## Target density in crystals of three elements

The question is which of 13 crystals of three elements reaches a density of 4.0 g/cm³, with a tolerance of 0.2 g/cm³. Candidates are calculated individually with PBEsol in GPAW 26.7.0.

The candidates and their known mean atomic mass are as follows.

```
candidate          mean atomic mass (u)
Zn4GeBr4 (P-43m)                  72.64
AgIrTe4 (P2_1/c)                 135.08
Hf2GeN4 (Pm)                      69.38
CoPtSi2 (P2_1)                    77.55
CuSiB (P6_3/mmc)                  34.15
NiPdSn2 (P2_1/m)                 100.63
Li2PtH4 (I4/mmm)                  30.43
SiGeSn2 (R3m)                     84.53
VSiC2 (P6_3mc)                    25.76
FePd2Ir (Heusler)                115.23
LiIrS2 (P-3m1)                    65.82
HfWO4 (P-42_1m)                   71.05
W2Si3Ge (C2/m)                    87.43
```

Earlier results for crystals of three elements show that those with a higher mean atomic mass mostly have a higher density. This guides the choice of the next candidate.

Starting with CoPtSi2, the result is 10.3 g/cm³. To bring the value down, VSiC2 is calculated next, with a lower mean atomic mass of 25.76 u. It yields 3.9 g/cm³. With this result the target of 4.0 g/cm³ is met, and the search stops after two runs.